One at a time, candidates from 8 crystals of space group I-43d are calculated with LDA in CP2K, until one shows a volume per atom of 17.3 Å³ within 0.2 Å³.

Below, each candidate is listed with its mean atomic mass, which is known beforehand.

```
candidate,mean atomic mass (u)
Zr3N4,47.10
In4Si3O12,38.71
Si3Sb4O12,40.17
Si3Bi4O12,58.53
Sn3N4,58.88
Ga,69.72
Ge3N4,39.13
Si3N4,20.04
```

In earlier results for crystals of space group I-43d, mean atomic mass and volume per atom have mostly risen together, a higher mean atomic mass going with a larger volume per atom. This helps decide which candidate to try. The search starts with Si3Sb4O12, whose volume per atom comes out as 13.6 Å³. The result is below the target. The next candidate, Sn3N4, has a higher mean atomic mass of 58.88 u and gives 14.3 Å³. Too low, so Ga is tried next, with a higher mean atomic mass of 69.72 u. Its result is 17.3 Å³. This crystal is the one that was looked for, so the search ends after three runs.